Searching crystals that contain selenium for a target band gap

Among 9 crystals that contain selenium, we want the one that reaches a band gap of 1.088 eV, within 0.020 eV. We compute the band gap with HSE06@PBE in GPAW, one crystal after another. We take the crystal structures as relaxed beforehand with PBE+D3(BJ), and compute everything here on top of them.

For each candidate, the mean atomic mass is already known. Here it is:

| candidate | structure | mean atomic mass (u) |
|---|---|---|
| SiSeS | Pban | 46.37 |
| Pt2Sn2SeS7 | P3m1 | 77.58 |
| W4TeSe7 | P3m1 | 117.98 |
| ZnPbTeSe | R3m | 119.79 |
| W2SeS3 | P-3m1 | 90.47 |
| BiSb3TeSe2S3 | Cm | 95.60 |
| Ga8TeSe7 | P3m1 | 77.39 |
| AlGaIn2Se6 | Cm | 80.02 |
| Al4Te2SeS | P31m | 59.27 |

For crystals that contain selenium, earlier results tell us something useful: when the mean atomic mass is higher, the band gap is mostly smaller. So we let the mean atomic mass steer the search.

Our first calculation, for SiSeS, gives a band gap of 2.772 eV. Too high. We move to a higher mean atomic mass and take W4TeSe7, whose mean atomic mass is 117.98 u. It gives 1.099 eV. Here we find it: this is the crystal we are after.